## Searching crystals of space group Cmmm for a target minimum direct gap

Here there are 11 crystals of space group Cmmm, and the goal is the one whose minimum direct gap comes to 2.700 eV, within 0.090 eV. Each candidate is calculated separately with r2SCAN, using VASP.

From earlier calculations we already know the formation energy of each candidate, which is listed here:

| candidate | formation energy (eV/atom) |
|---|---|
| AlGaIn2N4 | -0.20 |
| Zn2SiO4 | -2.06 |
| SnPb7Se4S4 | -0.65 |
| Ba2SrHfTi2O9 | -3.55 |
| SnSiO4 | -2.27 |
| Sc7InN8 | -1.92 |
| Zn2PbO4 | -1.35 |
| W2MoO9 | -2.19 |
| Zn2GeO4 | -1.68 |
| Ba2SrTi3O9 | -3.46 |
| Zn2SnO4 | -1.71 |

For crystals of space group Cmmm, earlier results show that the formation energy and the minimum direct gap mostly move in opposite directions, with a higher formation energy going along with a smaller minimum direct gap, and that guides the search.

The first calculation is for Zn2SnO4, and the result is 1.408 eV. We're below the target, so we pick Ba2SrTi3O9, whose formation energy of -3.46 eV/atom is lower. That gives 2.356 eV. The value is too low. The next choice is therefore Ba2SrHfTi2O9, which has a lower formation energy of -3.55 eV/atom, and its result is 2.656 eV. With that result, close to 2.700 eV, this crystal is the one the search was looking for.